Which biaxial strain in the (001) plane gives Si2GeSn (Pmm2) a minimum direct gap of 0.54 eV, to within 0.01 eV? We find out by calculating with r2SCAN in VASP. The runs are limited to 0, +1.5, +3 and +4.5 %, and nothing in between.

Our first try is at +1.5 %, and it comes out at 0.52 eV. We need a higher value but can't tell the direction from one run, so we check 0 %. It gives 0.54 eV. We now hit 0.54 eV within the tolerance, which finishes the search after two runs.